The question here is at which thickness of a film with (11-20) faces the minimum direct gap of Li5NCl2 (R-3m) reaches 1.392 eV, within 0.030 eV. We answer it with r2SCAN+D3(BJ) calculations in the unnamed code. The available settings are 3.6, 5.4, 7.2 and 9 Å, and no others can be run.

We start at 7.2 Å and get 2.020 eV. That is too high, and from one run we cannot tell which way to go, so the second run is at 9 Å. It gives 2.043 eV.

Since that went the wrong way, the next run is at 3.6 Å, on the opposite side. It gives 1.410 eV. That lands within the tolerance, so we are done after three runs.